## TiMnSi2 (P2_1): adjusting strain along [001] under uniaxial stress to reach a chosen transverse strain

Using PET-OMat-S in UPET 0.3.1, we look for the strain along [001] under uniaxial stress at which the transverse strain of TiMnSi2 (P2_1) comes to −0.26 %, with a tolerance of 0.03 %. For this question, the available settings are -1, -0.5, +0.5 and +1 %, and we cannot compute any values in between.

The first run, at −0.5 %, gives 0.17 %. So far the result is too high. We know that a crystal that is stretched in one direction usually shrinks across it. This points to +0.5 %, which yields −0.12 %.

A linear estimate from the last two points puts the target at about +0.98 %. The closest setting available is +1 %, and it yields −0.27 %. At +1 % we obtain −0.27 %, which matches the target of −0.26 % within the tolerance, after three runs in total.